For MoSeS (P-6m2), a lattice parameter a of 3.1430 Å is wanted, with a tolerance of 0.0010 Å. The pressure is changed from run to run, and the lattice parameter a is calculated each time with PET-OMAD-S+D3(BJ) in UPET 0.3.1. For this question, the settings at which runs can be carried out are 0, 1, 2 and 3 GPa, and no others.

At 0 GPa, the first run gives 3.1674 Å. So far the result is too high. It is known that pressure usually shortens the lattice parameters. Accordingly, 1 GPa is tried next, and 3.1588 Å is obtained. If a straight line is drawn through the last two results, the target is reached at about 2.8 GPa. The run is made at the nearest available setting, 3 GPa, and gives 3.1425 Å. The result is close enough to the target, 3.1430 Å, and no further runs are needed. In total, three runs were made.